Si5Sn3 (P-43m): volume per atom as controlled by share of Sn replaced by C

Target: a volume per atom of 25.009 Å³ ± 0.600 Å³ for Si5Sn3 (P-43m). The setting varied is share of Sn replaced by C, and each run is a PBEsol calculation in VASP 6.6.1. The available settings are limited to 0, 33.3, 66.7 and 100 %.

Run 1 is at 100 % and gives 12.481 Å³. An undershoot at the very first run, which used the outermost setting, leaves a single direction open. Moving one step in that direction, to 33.3 %, gives 20.017 Å³.

The last step went in the right direction but not far enough, so the next run is at 0 %, further on. It gives 25.011 Å³. As this is close enough to the target of 25.009 Å³, no further runs were needed.